The goal was to find, among 10 films with (111) faces, a crystal with an electron affinity of 4.473 eV, give or take 0.100 eV. Candidates were calculated one by one with PBEsol in VASP.

The table below shows the band gap for every candidate, taken from earlier calculations.

```json
[
  {"candidate": "Cs2TiCl6(111)", "crystal structure": "Fm-3m", "film": "5.9 Å", "band gap (eV)": 2.380},
  {"candidate": "Cs2SnI6(111)", "crystal structure": "Fm-3m", "film": "6.7 Å", "band gap (eV)": 0.567},
  {"candidate": "Na2S(111)", "crystal structure": "–", "film": "11 Å, Na at the surface", "band gap (eV)": 2.408},
  {"candidate": "Na4Li2S3(111)", "crystal structure": "–", "film": "11 Å, Li at the surface", "band gap (eV)": 2.702},
  {"candidate": "CaF2(111)", "crystal structure": "fluorite", "film": "15.6 Å", "band gap (eV)": 6.838},
  {"candidate": "Rb2TiCl6(111)", "crystal structure": "Fm-3m", "film": "17.1 Å", "band gap (eV)": 2.162},
  {"candidate": "Na3LiO2(111)", "crystal structure": "–", "film": "13 Å, Li at the surface", "band gap (eV)": 2.131},
  {"candidate": "Ag8SO3(111)", "crystal structure": "–", "film": "11 Å, S at the surface", "band gap (eV)": 0.626},
  {"candidate": "C(111)", "crystal structure": "diamond", "film": "6.2 Å, H-capped", "band gap (eV)": 2.924},
  {"candidate": "Cs2SnBr6(111)", "crystal structure": "Fm-3m", "film": "12.5 Å", "band gap (eV)": 1.533}
]
```

Previous calculations on films with (111) faces had shown a tendency for the electron affinity to be smaller when the band gap was larger. That tendency guided which candidate came next.

The calculation for CaF2(111), the first candidate, gave 1.266 eV.

The value was too low, pointing to a smaller band gap. The next candidate, C(111) with 2.924 eV, gave 0.893 eV.

The value for C(111) ended up further from the target, so the band gap evidently did not settle everything. The search proceeded. Since the value was below the target, Cs2SnI6(111) was tried next, with a smaller band gap of 0.567 eV. The result was 5.127 eV.

According to a linear estimate, the target corresponded to a band gap of about 0.931 eV. The best match left was Ag8SO3(111), at 0.626 eV, giving 4.572 eV.

This was the crystal in question, since its value lay within the tolerance of the target.